**Finding a crystal with a target maximum zone-centre phonon frequency without LO shift among crystals of space group Fm-3m**

The aim is to find, among 11 crystals of space group Fm-3m, one with a maximum zone-centre phonon frequency without LO shift of 870.88 cm⁻¹ to within 30.00 cm⁻¹. Each candidate is calculated in turn with PBEsol in VASP.

For each candidate, the mean nearest-neighbour distance is known from earlier calculations and is shown below.

```
candidate,mean nearest-neighbour distance (Å)
CaSnF6,2.01
K2TaVO6,2.07
CoW3,2.66
K2WCl6,2.59
TaSn2BiO6,2.21
Li3Ga,2.72
K2OsBr6,2.73
Cs2SnI6,3.14
Cs2KYCl6,2.90
K2TaAsO6,2.05
Mg2TaAlO6,2.02
```

For crystals of space group Fm-3m, earlier results link a larger mean nearest-neighbour distance to a lower maximum zone-centre phonon frequency without LO shift in most cases. Candidates are picked with this in mind.

The first candidate is Mg2TaAlO6, and its maximum zone-centre phonon frequency without LO shift comes out as 963.57 cm⁻¹. This is too high, so the next candidate has a larger mean nearest-neighbour distance: K2TaVO6, with 2.07 Å. It gives 866.66 cm⁻¹. The result is close enough to 870.88 cm⁻¹, and this crystal completes the search.